The strain along [0001] under uniaxial stress at which the maximum zone-centre phonon frequency without LO shift of Y2SeO2 (P-3m1) reaches 453 cm⁻¹, within 1 cm⁻¹, was determined by calculations with PBE in VASP 6.6.1. The answer has to be looked for among -2, -1, 0, +1 and +2 %, since runs are possible at these settings only.

The search was started at +2 %, where 437 cm⁻¹ was obtained.

Since the first run already used an extreme setting and its value came out too low, the search could only continue in one direction. The next run was made at 0 %, which gave 445 cm⁻¹.

The last two runs, joined by a straight line, reach the target at about -2.0 %. The run at -2 %, the nearest available setting, gave 453 cm⁻¹.

The tolerance is met by this value, so the search was concluded.